Out of 8 sheets that contain chlorine, I looked for one with an electron affinity of 3.9 eV, within 0.1 eV. Each candidate was calculated in turn using PW91 in GPAW. Earlier calculations give the mean nearest-neighbour distance for every candidate, as shown in the following table.

| candidate | mean nearest-neighbour distance (Å) |
|---|---|
| CaCdCl4 | 2.6856 |
| Mg3Br4Cl2 | 2.6014 |
| BiCl3 | 2.7511 |
| Mg3BrCl5 | 2.5388 |
| YCl3 | 2.6511 |
| Mg3Br5Cl | 2.6261 |
| InCl3 | 2.5578 |
| MgCl2 | 2.5216 |

Previous results indicate that, for sheets that contain chlorine, those with a larger mean nearest-neighbour distance tend to have a larger electron affinity as well. I used this to select the candidates. The calculation for MgCl2, the first candidate, gives 2.3 eV. As this is too low, a crystal with a larger mean nearest-neighbour distance was needed, and YCl3, at 2.6511 Å, gives 3.3 eV. A linear estimate based on the last two results suggests a mean nearest-neighbour distance of about 2.7288 Å. Of the remaining crystals, BiCl3 (2.7511 Å) lies nearest to this, and its result is 4.5 eV. Based on a straight line through the last two results, the mean nearest-neighbour distance needed is about 2.7011 Å. The closest remaining candidate is CaCdCl4 (2.6856 Å), giving 4.1 eV. The closest result obtained was 4.1 eV, for CaCdCl4. According to the trend in the results and the guiding rule, a mean nearest-neighbour distance between 2.6511 Å and 2.6856 Å would be needed, but no candidate left to try had a value in that range, and so the search was brought to an end at this point.